**Selecting among crystals of three elements by minimum direct gap**

We seek, among 14 crystals of three elements, a crystal whose minimum direct gap equals 0.429 eV to within 0.100 eV, calculating the minimum direct gap of each candidate in turn with the unnamed code using HSEsol. The structures had been optimised beforehand with PBE+D3(BJ), a different method from that of the present calculations. The following table records the mean atomic mass, already known for every candidate.

| candidate | mean atomic mass (u) |
|---|---|
| Zr2Se3S (P3m1) | 75.2 |
| MoTeS (R3m) | 85.2 |
| SnSeS (P-3m1) | 76.6 |
| Ga3InS4 (P3m1) | 56.5 |
| Sn2Se3S (P3m1) | 84.4 |
| Zr3HfSe8 (P-3m1) | 90.3 |
| AlB5N6 (P-6m2) | 13.8 |
| Bi3SbTe6 (Pm) | 151.4 |
| Ta2Mo2O11 (R-3m) | 48.7 |
| ZnGa2S4 (R-3m) | 47.6 |
| Hf2Se3S (P3m1) | 104.3 |
| NaInBr4 (P3m1) | 76.2 |
| Zn2AsBr (R3m) | 71.4 |
| Ga3InSe4 (P3m1) | 80.0 |

The choice of candidates was guided by earlier results for crystals of three elements, in which a higher mean atomic mass is mostly accompanied by a smaller minimum direct gap.

Beginning with AlB5N6, one obtains a minimum direct gap of 3.933 eV. The value lies above the target, which points to a candidate whose mean atomic mass is higher. For Hf2Se3S, with 104.3 u, the result is 1.955 eV. As the result exceeds the target, the search turns to a crystal with a higher mean atomic mass, namely Bi3SbTe6 (151.4 u), and obtains 0.481 eV. As this result meets the target within the tolerance, this crystal is the one being looked for, and the search was complete after three runs.